To find the thickness of a film with (110) faces at which Cu (fcc) has a work function of 4.342 eV, within 0.003 eV, a series of PBE calculations was run in VASP 6.6.1. Only the settings 3.9, 9, 14.2 and 19.3 Å were available for the runs.

The first run, at 3.9 Å, gives 4.426 eV. The opening run sat at one end of the available settings, and the value it produced was too high. The remaining candidates all lie on one side, so 14.2 Å comes next. Its result is 4.341 eV. Since this falls within the tolerance, the search is finished.